We search 9 crystals of two elements for one whose band gap equals 5.24 eV within 0.20 eV. Each candidate requires a calculation with AM05+SOC, carried out in VASP. Before the present calculations, all structures were relaxed with PBEsol. The candidates and their known mean atomic mass are as follows.

```
candidate  structure  mean atomic mass (u)
NaH        rock salt                    12
NaF        rock salt                    21
SiSn             R3m                    73
NaI        rock salt                    75
NaCl       rock salt                    29
GeSn             R3m                    96
NaBr       rock salt                    51
InN         wurtzite                    64
LuC2          I4/mmm                    66
```

Among crystals of two elements, a higher mean atomic mass has mostly been found together with a smaller band gap in earlier results. The search makes use of this.

The calculation for GeSn, the first candidate, yields 0.00 eV. The result falls short of the target. The next candidate therefore has a lower mean atomic mass: NaCl (29 u), which gives 5.16 eV. Since this is within the tolerance, this crystal is the one that was looked for.